The task is to find, among 10 crystals of 5 elements, a crystal with a formation energy of -0.5830 eV/atom to within 0.0300 eV/atom. Each candidate is calculated in turn with PET-OMAD-S in UPET 0.3.1. For each candidate, the mean atomic mass is already available, as shown in the following table.

```
candidate             mean atomic mass (u)
Sr2CaMgCu4P4 (C2/m)                  51.48
In2CdSnAs3P (Cm)                     89.56
Ga3InBiSb2P (Cm)                    100.93
ZnCuAgSiS4 (I-4)                     49.14
Mg2ZnCd3Se5S (P3m1)                  73.18
ZnBeCd4Te4Se2 (P3m1)                 99.36
Y3AgTeSeS3 (P-6)                     75.26
Al2In2SbAs2P (Pmm2)                  73.27
Zn2Cd3TeSeS3 (P1)                    77.07
AlGaIn8As4P6 (P1)                    75.04
```

Previous results for crystals of 5 elements suggest that their formation energy mostly rises with the mean atomic mass, being higher where the mean atomic mass is higher. This relation guided which candidates were tried.

The first candidate is Sr2CaMgCu4P4, whose formation energy comes out as -0.7608 eV/atom.

Since the result lies below the target, we turn to a crystal with a higher mean atomic mass, namely Mg2ZnCd3Se5S (73.18 u), which yields -0.7880 eV/atom.

With Mg2ZnCd3Se5S, the result moves away from the target despite the rule of thumb, so the mean atomic mass is not the only factor. The search goes on. To raise the result, we choose a crystal with a higher mean atomic mass, In2CdSnAs3P at 89.56 u, which gives -0.1318 eV/atom.

The straight line through the last two points reaches the target at a mean atomic mass near 78.30 u, and Zn2Cd3TeSeS3, whose mean atomic mass of 77.07 u is closest among those left, yields -0.5985 eV/atom.

Its value matches the target of -0.5830 eV/atom within the tolerance, so this crystal is the one the search was looking for.